Using r2SCAN in the unnamed code, we search for the share of Sb replaced by As at which the volume per atom of Al2InB3Sb6 (Cm) equals 24.62 Å³ within 0.30 Å³. The available runs cover 0, 16.7, 50, 83.3 and 100 %, and no other settings.

Starting at 50 %, we obtain 21.74 Å³. Too low so far. Since one run says nothing about the direction, we add a run at 0 %. It gives 24.54 Å³. This is within the tolerance, so the search ends here.